# The density across crystals that contain aluminium and the search for a target value

The study searches 10 crystals that contain aluminium for one with a density of 4.673 g/cm³, within 0.100 g/cm³. We compute the density for one candidate after another, using SevenNet-l3i5 in SevenNet 0.13.0. The known mean atomic mass of all candidates appears in the table below.

```
candidate           mean atomic mass (u)
Li2AlNiO4 (C2/m)                      20
AlGaIn2As4 (P-4m2)                    78
Sr2TaAlO6 (Fm-3m)                     48
Al2RhRu (Pm)                          64
GaAlP2 (P4/mmm)                       40
TaAlO4 (Cmmm)                         45
Al3GaIn2As3N3 (Cm)                    54
Al3Te2S (P-3m1)                       61
Al5In2 (I4/mmm)                       52
AlGa2InS6 (Cm)                        47
```

The choice follows a trend in earlier results for crystals that contain aluminium: a higher mean atomic mass usually comes with a higher density.

For GaAlP2, the first candidate, we obtain a density of 4.029 g/cm³. The value falls short, so we move to AlGa2InS6, with a higher mean atomic mass of 47 u. It returns 3.514 g/cm³. With AlGa2InS6, the value moves away from the target despite the rule of thumb. The mean atomic mass is thus not the only factor, and we go on. Since the value lies below the target, we choose a higher mean atomic mass and calculate Al3Te2S (61 u), which gives 4.673 g/cm³. This crystal is the one the search looks for, so it ends here.